Among 11 crystals with the zinc-blende structure, a crystal with a band gap of 6.27 eV, within 0.10 eV, was sought. The band gap was calculated for one candidate at a time with G0W0@LDA in ABINIT 10.8.3. All crystal structures were relaxed beforehand with r2SCAN.

The candidates and their known values of mean atomic mass are given in the table below.

| candidate | mean atomic mass (u) |
|---|---|
| ZnSe | 72.18 |
| AlP | 28.98 |
| SiGe | 50.36 |
| GaP | 50.35 |
| ZnTe | 96.49 |
| GeC | 42.32 |
| MgO | 20.15 |
| SiSn | 73.40 |
| SnC | 65.36 |
| ZnS | 48.72 |
| ZnO | 40.69 |

Among crystals with the zinc-blende structure, a higher mean atomic mass has mostly gone with a smaller band gap in earlier results, and the selection was made accordingly.

The first candidate is ZnSe, with a band gap of 2.01 eV. Too low. Moving to a lower mean atomic mass, the next candidate is MgO (20.15 u), which yields 6.20 eV. This crystal meets the criterion, and the search stops here.